This section searches 10 crystals of two elements for one whose band gap is 2.8 eV, within 0.2 eV. Each candidate is calculated separately with r2SCAN50 in VASP 6.6.1.

Known values of the mean atomic mass for all candidates are given in the table.

| candidate | structure | mean atomic mass (u) |
|---|---|---|
| MgTe | wurtzite | 75.95 |
| NaI | zinc blende | 74.95 |
| CaSe | rock salt | 59.52 |
| NaCl | rock salt | 29.22 |
| CdS | wurtzite | 72.23 |
| KBr | rock salt | 59.50 |
| CaS | rock salt | 36.07 |
| PbS | rock salt | 119.63 |
| PbTe | rock salt | 167.40 |
| CdTe | zinc blende | 120.00 |

For crystals of two elements, a higher mean atomic mass has in earlier results usually been accompanied by a smaller band gap. The next candidate was selected accordingly.

The first calculation, for CaS, yields a band gap of 6.0 eV. To lower the result, a candidate with a higher mean atomic mass is selected: MgTe (75.95 u), giving 5.6 eV. Since the result is too high, CdTe is chosen next for its higher mean atomic mass of 120.00 u. Its calculated value is 3.8 eV. The value exceeds the target. The next candidate therefore has a higher mean atomic mass: PbTe, at 167.40 u, which gives 2.9 eV. Its value lies within the tolerance, and it is thus the crystal sought.